The task is to find which of 12 point defects in crystals that contain silicon has a substitution energy of 1.3 eV, within 0.1 eV. The substitution energy is calculated for one candidate at a time with PBE in CP2K. Values of change in volume per atom for each candidate, from earlier calculations, are listed below.

| candidate | crystal structure | defect | change in volume (%) |
|---|---|---|---|
| SiGeO4 | C2 | Cl-doped, cell of 36 atoms | 4.80 |
| Si3Ge3N8 | Pm | In-doped, cell of 28 atoms | 3.67 |
| SiGe4C5 | Cm | Ga-doped, cell of 30 atoms | -0.10 |
| SiSnC2 | I-42d | Pb-doped, cell of 32 atoms | 0.71 |
| Si2Ge | Cm | As-doped, cell of 24 atoms | 0.62 |
| W3Si5Ge | Cm | In-doped, cell of 27 atoms | 2.48 |
| Si3Ge5 | P-43m | N-doped, cell of 32 atoms | -3.13 |
| Si2GeSn | R3m | Bi-doped, cell of 28 atoms | 0.91 |
| Si | diamond | Sb-doped, cell of 32 atoms | 1.52 |
| SiGe | P-3m1 | Pb-doped, cell of 32 atoms | 2.28 |
| Si7Ge | P-43m | As-doped, cell of 32 atoms | -0.33 |
| CoCuSi4 | R-3m | As-doped, +4.5% biaxial strain in the (0001) plane, cell of 24 atoms | 0.60 |

In earlier results for point defects in crystals that contain silicon, change in volume per atom and substitution energy mostly increase together. Candidates are chosen accordingly.

The first candidate is In-doped Si3Ge3N8. Its substitution energy comes out as 3.1 eV.

Since the value is above the target, Bi-doped Si2GeSn is chosen next for its smaller change in volume per atom of 0.91 %. It yields 0.9 eV.

From a straight line through the two most recent results, the target lies at a change in volume per atom of about 1.41 %. The next run is therefore Sb-doped Si (change in volume per atom 1.52 %), giving 1.1 eV.

A linear estimate from the last two results gives a change in volume per atom of roughly 2.13 %. The closest remaining candidate is Pb-doped SiGe (2.28 %), with a result of 1.3 eV.

With this result the target of 1.3 eV is met. This is the crystal sought.